Question: which of 10 crystals of space group P6/mmm has a mean nearest-neighbour distance of 2.7207 Å, within 0.0200 Å? The mean nearest-neighbour distance is calculated with PBEsol in VASP, one candidate at a time. For each candidate the mean atomic mass is available in advance:

```
candidate  mean atomic mass (u)
ZrP2                      51.06
MgGa6Fe6                  59.82
SmRu3Si2                  84.96
NdRu3Si2                  83.94
Hf4Zn3                   130.01
GdNi5                     75.12
ScFe3B2                   39.02
LiRu3Si2                  61.05
LaAl3Ag2                  72.60
ScCo3B2                   40.56
```

Earlier data on crystals of space group P6/mmm help here. Those with a higher mean atomic mass tend to have a larger mean nearest-neighbour distance. So the mean atomic mass points to the next candidate.

Start with ScCo3B2. Result: 2.1541 Å. The result is below the target. So the next pick is Hf4Zn3, with a higher mean atomic mass of 130.01 u. It gives 2.7076 Å. This crystal matches the target 2.7207 Å. The search stops after two runs.